# Al3CoAu (P3m1): finding the right strain along [0001] under uniaxial stress for a target density

So for Al3CoAu (P3m1), we're looking for the strain along [0001] under uniaxial stress where the density comes out at 7.247 g/cm³, within 0.006 g/cm³. The runs are MACE-MPA-0, done in MACE 0.3.16. Runs are possible at -2, -1, 0, +1 and +2 %. That's the full list.

The first run is at 0 %, and it gives 7.273 g/cm³. Right now we are too high. Here is the physics: stretching a crystal usually lowers its density. That points to +2 %. The result is 7.219 g/cm³.

Draw a straight line through the last two runs. It hits the target at about +1.0 %. The nearest setting we can use is +1 %. There we get 7.246 g/cm³. That is inside the tolerance. We end the search after three runs.